Here 8 crystals of space group P2_1/m are checked one at a time for a band gap of 0.904 eV, to within 0.100 eV, using AM05 in VASP 6.6.1. The geometries used here had been relaxed with PBEsol first. The mean atomic mass of every candidate is already known and listed below.

```
candidate  mean atomic mass (u)
GeSn2N4                      52
TiPdSi2                      53
Ga6Se7                       75
SrSO3                        34
Al6Se7                       55
HfSn2N4                      67
In6Se7                       96
ZrTiO4                       34
```

Earlier results for crystals of space group P2_1/m show that those with a higher mean atomic mass mostly have a smaller band gap. We use this to choose the next candidate.

Candidate one is SrSO3, which gives 4.378 eV. The result is too high. We move to Ga6Se7, whose mean atomic mass is higher at 75 u, and get 0.000 eV. The linear estimate is a mean atomic mass of about 67 u. HfSn2N4, whose mean atomic mass is 67 u, comes nearest and gives 0.923 eV. Found it after three runs. The search ends.